# Searching crystals of four elements for a target maximum zone-centre phonon frequency without LO shift

Which of 15 crystals of four elements has a maximum zone-centre phonon frequency without LO shift of 196.1 cm⁻¹, within 20.0 cm⁻¹? The maximum zone-centre phonon frequency without LO shift is calculated for one candidate at a time. The calculations use PET-MAD-S 1.6 in UPET. The bulk modulus of every candidate is known from earlier calculations. Here they are.

| candidate | structure | bulk modulus (GPa) |
|---|---|---|
| AlGaBAs3 | P3m1 | 81 |
| B3SbAsP | P3m1 | 135 |
| AlGa5As4P2 | Pmm2 | 68 |
| InBSbN | R3m | 88 |
| Al4GeSb2Se | I-42m | 55 |
| YAl3In2N6 | P3m1 | 211 |
| CuSnPF | P4/mmm | 73 |
| Ta2Nb2CN3 | Cm | 275 |
| NaIn3Sb2Te2 | P-4m2 | 31 |
| TiMoCN | P3m1 | 267 |
| YSc4GaN6 | Cmmm | 185 |
| Zr2TiSnS8 | C2/m | 46 |
| Zr3WMo2N6 | P3m1 | 269 |
| Cu2SiSeS2 | Imm2 | 76 |
| Cd10TeSe8S | Cm | 47 |

Among crystals of four elements, a higher bulk modulus mostly goes with a higher maximum zone-centre phonon frequency without LO shift. Earlier results show this. We use it to pick the next candidate.

Zr3WMo2N6 is calculated first. The result is 534.6 cm⁻¹.

The value is too high. The next crystal, B3SbAsP, has a lower bulk modulus: 135 GPa. It gives 743.9 cm⁻¹.

B3SbAsP shows the limits of the guide. Its result is further from the target. The bulk modulus does not explain everything. The search goes on. Since the result is too high, a lower bulk modulus is required. The candidate NaIn3Sb2Te2 (31 GPa) gives 193.4 cm⁻¹.

This is the crystal we were looking for.